Here we search for the share of Al replaced by B that gives AlP (zinc blende) a lattice parameter a of 5.256 Å, within 0.050 Å. Each run is a calculation with vdW-DF-C09 in SIESTA. One practical point before we go on: calculations can be done only at 0, 25, 75 and 100 %.

We start at 75 % and get 4.830 Å.

We are below the target, and one run is not enough to know the direction. So the next run is at 0 %, and it gives 5.509 Å.

A straight line through the last two runs reaches the target at about 28 %. The nearest setting available is 25 %, and it gives 5.281 Å.

This result is within the tolerance, and we are done after three runs.